Which of 13 crystals that contain lithium has a band gap of 4.6 eV, within 0.2 eV? We calculate the band gap one candidate at a time with PBE in Quantum ESPRESSO. From earlier calculations we already know the mean nearest-neighbour distance of each candidate:

```
candidate     structure  mean nearest-neighbour distance (Å)
SrLiB3S6             Cc                               1.9804
LiIn              Fd-3m                               2.9877
LiAuS2               P1                               2.3908
LiCuIBr             R3m                               2.5486
LiCuPd2         Heusler                               2.6007
NaLiSi2Ge2N6         Cm                               1.8310
LiHf2CuSe5         Cmcm                               2.5830
LiFe6P4           P-6m2                               2.2795
LiAgF2             P3m1                               1.9548
LiAlO2         P4_12_12                               1.8187
LiAlAg2          P4/mmm                               2.7443
Li2CuTeS3I           Cm                               2.4177
CsLiMoO4            I-4                               2.0065
```

In earlier results for crystals that contain lithium, mean nearest-neighbour distance and band gap mostly move in opposite directions: a larger mean nearest-neighbour distance tends to mean a smaller band gap.

Our first calculation is for Li2CuTeS3I, and it gives a band gap of 1.1 eV. We need to go up, so we try a smaller mean nearest-neighbour distance: NaLiSi2Ge2N6 at 1.8310 Å, which gives 3.3 eV. The value falls short, so we look for a smaller mean nearest-neighbour distance. LiAlO2 has 1.8187 Å and gives 4.7 eV. This is close enough, so the search ends with this crystal after three runs.